Among 10 crystals that contain magnesium, I look for a minimum direct gap of 5.0 eV within 0.1 eV. Each candidate is calculated in turn with LDA in SIESTA 5.4.2. The geometries come from an earlier relaxation with HSE06, not from the method used for the properties. The mean atomic mass is already known for every candidate and is listed below.

```
candidate   structure  mean atomic mass (u)
Mg3N2            R-3c                 20.19
MgSc2O4           R3m                 25.46
MgSiO3           Cmcm                 20.08
SrMg2As2        P-3m1                 57.21
MgAlNO         Pmc2_1                 20.32
Mg2CdSe3           Cc                 66.32
MgSnPbSe3        P3m1                 97.85
MgSnSbP    I2_12_12_1                 73.94
BaMg2As2        P-3m1                 67.16
MgSnAsP    I2_12_12_1                 62.23
```

Earlier results for crystals that contain magnesium show that those with a higher mean atomic mass mostly have a smaller minimum direct gap. I use this trend to guide the choice of the next candidate.

MgSnAsP is calculated first and gives 0.8 eV. Since the value is too low, the next candidate should have a lower mean atomic mass. I take MgSiO3 (20.08 u), which yields 5.0 eV. This crystal is the one sought, as its value is close enough to 5.0 eV to meet the tolerance.